Which of 16 crystals of space group Fm-3m has a maximum zone-centre phonon frequency without LO shift of 192.3 cm⁻¹, to within 20.0 cm⁻¹? We calculate the maximum zone-centre phonon frequency without LO shift with MACE-MPA-0 in MACE, one candidate at a time. Each candidate's mean atomic mass is already available. The table below collects these values.

```json
[
  {"candidate": "SrRu2PbO6", "mean atomic mass (u)": 59.30},
  {"candidate": "La2ScAlO6", "mean atomic mass (u)": 44.58},
  {"candidate": "NaNdTa2O6", "mean atomic mass (u)": 62.51},
  {"candidate": "GaFe3", "mean atomic mass (u)": 59.31},
  {"candidate": "Ba2ZrTiO6", "mean atomic mass (u)": 50.97},
  {"candidate": "LaYAl2O6", "mean atomic mass (u)": 37.78},
  {"candidate": "FePd3", "mean atomic mass (u)": 93.78},
  {"candidate": "Cd6Mo", "mean atomic mass (u)": 110.06},
  {"candidate": "BaSrNb2O6", "mean atomic mass (u)": 50.68},
  {"candidate": "Ca2OsH6", "mean atomic mass (u)": 30.71},
  {"candidate": "Li3Pb", "mean atomic mass (u)": 57.00},
  {"candidate": "HfTaPb2O6", "mean atomic mass (u)": 86.98},
  {"candidate": "Ba2ZnTeO6", "mean atomic mass (u)": 56.36},
  {"candidate": "MgIrPb2O6", "mean atomic mass (u)": 72.69},
  {"candidate": "Ba2TaGaO6", "mean atomic mass (u)": 62.13},
  {"candidate": "Na3Bi", "mean atomic mass (u)": 69.49}
]
```

We let earlier results for crystals of space group Fm-3m guide the choice. In those, a higher mean atomic mass mostly came with a lower maximum zone-centre phonon frequency without LO shift.

The search opens with Cd6Mo. Its maximum zone-centre phonon frequency without LO shift is 172.1 cm⁻¹. Too low, then, and so the next candidate should have a lower mean atomic mass. We take FePd3 (93.78 u) and find 183.4 cm⁻¹. At 183.4 cm⁻¹, FePd3 meets the target of 192.3 cm⁻¹. This ends the search after two runs.